Among 12 crystals that contain silver, which one has a mean nearest-neighbour distance of 2.9382 Å, within 0.0400 Å? To answer this, we calculate the mean nearest-neighbour distance with PET-OMAD-S+D3(BJ) in UPET, one candidate after another.

We already know the mean atomic mass of all candidates. It is listed below.

```
candidate    structure  mean atomic mass (u)
AgI          rock salt                   117
InCd2AgSe4       I-42m                    95
Cs4LiV2AgO8         Cm                    55
Na2In3AgS6        C2/m                    58
AlGaAg2O4         C2/m                    47
LiGa2AgO4         P3m1                    40
BaAg2S2          P-3m1                    83
Ag2CO3        P6_3/mmc                    46
Ca3Ag3SbAsP        P-6                    75
AgGaS2           I-42d                    60
AgI           wurtzite                   117
AgO             I4_1/a                    62
```

Earlier results suggest a rule that holds for crystals that contain silver. Where the mean atomic mass is higher, the mean nearest-neighbour distance is mostly larger as well. We follow this rule in choosing candidates.

First, LiGa2AgO4 is calculated. Its mean nearest-neighbour distance is 1.8765 Å. The result lies below the target. We therefore turn to a crystal with a higher mean atomic mass: AgI (rock salt), at 117 u. Its value is 2.9446 Å. This crystal meets the requirement, and the search ends.